# How we picked a crystal by its formation energy from crystals of space group Cmmm

The search ran over 9 crystals of space group Cmmm, looking for a formation energy of -2.736 eV/atom within 0.100 eV/atom. Candidates were calculated one after another with PBEsol in GPAW 26.7.0.

The table below gave the mean nearest-neighbour distance for every candidate, taken from earlier calculations.

| candidate | mean nearest-neighbour distance (Å) |
|---|---|
| TiSi3O8 | 1.80 |
| RuMo3Si8 | 2.48 |
| Ti4C3 | 2.10 |
| MnMo | 2.55 |
| Ta2Se5 | 2.49 |
| CoNi3Si8 | 2.31 |
| In3Ni2Pd | 2.64 |
| Ba3Ti2NbO9 | 2.16 |
| NbW3Si8 | 2.62 |

The choice was guided by earlier results for crystals of space group Cmmm, where those with a larger mean nearest-neighbour distance mostly also had a higher formation energy.

We started with CoNi3Si8, which gave -0.503 eV/atom. To bring the value down, the next pick had a smaller mean nearest-neighbour distance. It was TiSi3O8, whose mean nearest-neighbour distance was 1.80 Å, and the result was -2.756 eV/atom. That matched the target of -2.736 eV/atom, and the search ended after two runs.